This search looks for a change in volume per atom of 3.866 %, within 0.100 %, among 11 antimony-doped crystals that contain nitrogen. Each candidate is calculated in turn with LDA in VASP. Previous calculations provide the distance to the site's neighbours for all candidates. The table below collects them.

```
candidate	crystal structure	defect	mean distance to neighbours (Å)
Si2GeN4	R3m	Sb-doped, cell of 28 atoms	2.01
WMo3N4	P-3m1	Sb-doped, cell of 32 atoms	2.37
MoN	P6_3/mmc	Sb-doped, cell of 32 atoms	2.36
V3Bi3N8	Pm	Sb-doped, cell of 28 atoms	2.10
Si5GeN8	I-4	Sb-doped, cell of 28 atoms	2.09
TaNbVN3	P3m1	Sb-doped, cell of 24 atoms	2.33
Si2GeSn3N8	Pm	Sb-doped, cell of 28 atoms	2.01
Si3N4	P31c	Sb-doped, cell of 28 atoms	2.02
Si3Ge3N8	C2	Sb-doped, cell of 28 atoms	2.05
GaIn5As3N3	P31m	Sb-doped, cell of 36 atoms	2.68
ZrTaNb2N4	P3m1	Sb-doped, −2.4% biaxial strain in the (0001) plane, cell of 32 atoms	2.32
```

Earlier results for antimony-doped crystals that contain nitrogen show that a larger distance to the site's neighbours mostly goes with a smaller change in volume per atom. This trend guides the choice of candidates.

1. We start with Sb-doped WMo3N4, which gives 2.442 %.
2. This falls short of the target. The next candidate has a smaller distance to the site's neighbours. We choose Sb-doped V3Bi3N8, with 2.10 Å, which yields -0.157 %.
3. Sb-doped V3Bi3N8 departs from the expected trend. Its result lies further from the target. Other factors besides the distance to the site's neighbours must matter. Since the value is below the target, we try Sb-doped Si2GeN4, with a smaller distance to the site's neighbours of 2.01 Å. This gives 3.891 %.

The target, 3.866 %, is thus met by this crystal. In total the search took three runs.